### Ga3AsP2 (Cc): biaxial strain in the (001) plane required for a target mean nearest-neighbour distance

Aim: find the biaxial strain in the (001) plane at which Ga3AsP2 (Cc) has a mean nearest-neighbour distance of 2.35 Å, within 0.01 Å. Calculations with PET-OMat-S in UPET. Runs can be set up at -3, -2, -1 and 0 %. Intermediate settings are not possible.

Starting at −2 %, the result is 2.37 Å.

The value is too high. Stretching a crystal usually moves its atoms apart, so the search moves to −3 %, which gives 2.35 Å.

That meets the target 2.35 Å within tolerance. Search stopped after two runs.